## Target maximum zone-centre phonon frequency without LO shift search across crystals of three elements

Goal: find which of 12 crystals of three elements has a maximum zone-centre phonon frequency without LO shift of 646.85 cm⁻¹, within 20.00 cm⁻¹. We calculate the maximum zone-centre phonon frequency without LO shift one candidate at a time with rev-vdW-DF2 in CP2K 2026.2.

Below, the table gives each candidate with its volume per atom from earlier calculations.

```
candidate        volume per atom (Å³)
ZrHfO4 (P-4m2)                  11.10
KSnAs (P6_3mc)                  32.42
MoSeS (P6_3mc)                  19.45
GeSnTe2 (R3m)                   31.09
Pb2SeS (Amm2)                   28.81
YAl2N3 (Immm)                   10.79
TaNbW2 (F-43m)                  16.72
NbWTe4 (P-6m2)                  27.10
TaMoN (P4/nmm)                  12.29
ZrSnS4 (P2/m)                   22.87
Al3SbAs2 (Imm2)                 25.60
ZnCdSe2 (P-4m2)                 26.45
```

Within crystals of three elements, earlier results show that a larger volume per atom mostly means a lower maximum zone-centre phonon frequency without LO shift. The search relies on this rule for these crystals only.

We begin the search at KSnAs, which yields 208.93 cm⁻¹. Below target, so a smaller volume per atom is next: TaMoN (12.29 Å³) gives 601.33 cm⁻¹. That is too low, so we move to a crystal with a smaller volume per atom: YAl2N3, at 10.79 Å³. It gives 646.27 cm⁻¹. That matches 646.85 cm⁻¹, and the search ends with this crystal after three runs.